Finding the share of In replaced by Pb at which In2Ru (P4/mmm) attains a chosen lattice parameter a

I sought the share of In replaced by Pb at which the lattice parameter a of In2Ru (P4/mmm) reaches 4.75 Å within 0.01 Å, using r2SCAN calculations in VASP. Calculations can be carried out only at the following settings: 0, 25, 50, 75 and 100 %.

My first run used 50 % and gave a value of 4.65 Å. The result is too low, but one point cannot show the direction of change, so I added a run at 25 %. This gave 4.59 Å.

A straight line through the last two runs reaches the target at about 92 %. The nearest available setting is 100 %, which gave 4.75 Å. This lies within the tolerance around the target of 4.75 Å, so I ended the search after three runs.

The table below lists all the runs described above in the order in which I carried them out.

\begin{tabular}{lr}
\hline
share replaced (\%) & a (Å) \\
\hline
50 & 4.65 \\
25 & 4.59 \\
100 & 4.75 \\
\hline
\end{tabular}